Among 10 crystals of space group Cm that contain antimony, we look for a band gap of 0.544 eV within 0.030 eV. Candidates are run one after another, with TPSS in VASP 6.6.1. The structures were relaxed beforehand with r2SCAN. Known values of the mean atomic mass for the candidates:

```
candidate     mean atomic mass (u)
Al5Ga3Sb8                     82.4
GaBi2SbTe6                   137.5
AlGa3InSbAs4                  77.2
AlIn6Sb2As5                   95.3
Ga5InSb5As                    95.6
WMoSbP3                       82.4
Al5Ga3Sb3As5                  67.7
Al5InSb5As                    77.8
Al5Ga3Sb2As6                  64.8
Ga4Sb3As                      89.9
```

For crystals of space group Cm that contain antimony, those with a higher mean atomic mass mostly have a smaller band gap. We use this to choose the next candidate.

For Al5InSb5As, the first candidate, the band gap is 0.744 eV. Since the result is too high, the next candidate has a higher mean atomic mass: Ga4Sb3As, at 89.9 u, giving 0.000 eV. Below target. Al5Ga3Sb8 has a lower mean atomic mass, 82.4 u, and gives 0.554 eV. This crystal is the one we were looking for.